Here we search 8 crystals of space group P2_1/c that contain carbon for a band gap of 3.0 eV. The tolerance is 0.1 eV. We calculate one candidate after the other with TASK in VASP. Before these calculations, the structures had been relaxed with HSE06+D3.

We do not need to calculate the mean atomic mass. It is known for all candidates:

\begin{tabular}{lr}
\hline
candidate & mean atomic mass (u) \\
\hline
H3C4S & 10.4 \\
ZnH6C2 & 10.6 \\
H3SeC4 & 16.3 \\
TeH3C4 & 22.3 \\
H4C5 & 7.1 \\
H3C4O & 8.4 \\
H7C11N & 8.1 \\
H3CF & 6.8 \\
\hline
\end{tabular}

Earlier results for crystals of space group P2_1/c that contain carbon show that those with a higher mean atomic mass mostly have a smaller band gap. We use this to guide the choice.

We start with H3CF. The result is 9.7 eV.

That is too high. So next we pick a crystal with a higher mean atomic mass: TeH3C4, at 22.3 u. It gives 2.6 eV.

Too low. The next candidate should have a lower mean atomic mass. We choose H3SeC4, whose mean atomic mass is 16.3 u, and get 3.0 eV.

This is the crystal we were looking for.